We look for the pressure at which NaNO3 (R-3c) has a minimum direct gap of 3.35 eV, within 0.01 eV. The runs use PBEsol in VASP. The calculations are restricted to the settings 0, 2.5, 5 and 7.5 GPa.

Starting at 7.5 GPa gives 3.37 eV. The first run, made at the end of the available range, gave too high a value. This leaves the settings on one side only. Of these, 5 GPa is next, and it yields 3.35 eV. The tolerance is met, so no further run is needed.